The mean nearest-neighbour distance of YCuSO (Pmm2) and the biaxial strain in the (001) plane needed to hit the target

To see where the mean nearest-neighbour distance of YCuSO (Pmm2) comes to 2.215 Å within 0.002 Å, I varied the biaxial strain in the (001) plane and calculated each case with MACE-MPA-0 in MACE 0.3.16. I can't choose the setting freely. The runs can be done at 0, +0.8, +1.6 and +2.4 % and at no other values.

Starting at +2.4 %, I got a value of 2.228 Å.

The last result was too high, and since stretching a crystal usually moves its atoms apart, +1.6 % was the sensible next setting. That run gave 2.215 Å. That falls within the tolerance, so I did not need further runs. It took two runs in all.